Find the strain along [001] under uniaxial stress for which the volume per atom of BaZrO3 (cubic perovskite) equals 14.883 Å³, within 0.020 Å³. The calculations use r2SCAN and run in the unnamed code. The runs can be done at -2, -1, 0, +1 and +2 %. No other settings are possible.

Start with -1 %. The calculation returns 14.786 Å³. We have a value that is too low. It is known that stretching a crystal usually gives it more volume. This points to +1 % as the next setting. That run gives 14.957 Å³. By a linear estimate, the target is reached at about +0.1 %. We take 0 %, the nearest setting. The run gives 14.871 Å³. This is within the tolerance, so the search ends.